We want to find the strain along [100] under uniaxial stress at which Na2NiO2 (Immm) has a mean nearest-neighbour distance of 2.0382 Å, give or take 0.0006 Å. To get there, we run LDA in SIESTA. The runs are limited to 0, +1, +2 and +3 %, with nothing in between.

We start at 0 % and get 2.0267 Å. The value so far is too low, and we know that stretching a crystal usually moves its atoms apart. That points us to +1 %, which gives 2.0304 Å.

A linear estimate based on the last two runs says about +3.1 %. The nearest setting we have is +3 %, giving 2.0382 Å. So we're within the tolerance, and that ends the search.